Matching a target maximum gap near the Fermi level within antimony-doped crystals

We search among 13 antimony-doped crystals for a crystal with a maximum gap near the Fermi level of 1.3 eV, within 0.1 eV. We calculate the maximum gap near the Fermi level for one candidate at a time with PBEsol in VASP. The following table collects the change in volume per atom of each candidate as obtained in earlier calculations.

\begin{tabular}{lrrr}
\hline
candidate & crystal structure & defect & change in volume (\%) \\
\hline
Si2SnO6 & C2 & Sb-doped, cell of 36 atoms & 1.3 \\
Pb6Te5Se & P-3m1 & Sb-doped, cell of 36 atoms & -0.5 \\
ZnCd4Te5 & R3m & Sb-doped, cell of 30 atoms & -0.3 \\
Mg2Hg2SeS3 & Fmm2 & Sb-doped, cell of 32 atoms & 2.2 \\
ZnHgS2 & R3m & Sb-doped, cell of 28 atoms & 3.2 \\
MgGeN2 & P3m1 & Sb-doped, +2\% biaxial strain in the (0001) plane, cell of 36 atoms & 0.7 \\
Si & diamond & Sb-doped, cell of 32 atoms & 1.4 \\
SnO2 & Pa-3 & Sb-doped, cell of 24 atoms & 1.5 \\
Si2Ge3SnN8 & R3m & Sb-doped, cell of 28 atoms & 4.8 \\
KMgF3 & cubic perovskite & Sb-doped, cell of 40 atoms & 8.1 \\
Ge2SiN4 & I-42d & Sb-doped, cell of 28 atoms & 3.3 \\
TlBiTeSe & R3m & Sb-doped, cell of 28 atoms & -1.9 \\
ZnSiH2O4 & Pm & Sb-doped, cell of 32 atoms & 7.9 \\
\hline
\end{tabular}

We select candidates using earlier results for antimony-doped crystals, in which a larger change in volume per atom mostly accompanies a larger maximum gap near the Fermi level.

For Sb-doped Si2Ge3SnN8, the first candidate, the calculation gives 1.9 eV. The result lies above the target, which points to Sb-doped Ge2SiN4 with its smaller change in volume per atom of 3.3 %. It yields 1.4 eV. The crystal thus meets the target of 1.3 eV, and no further candidate is needed.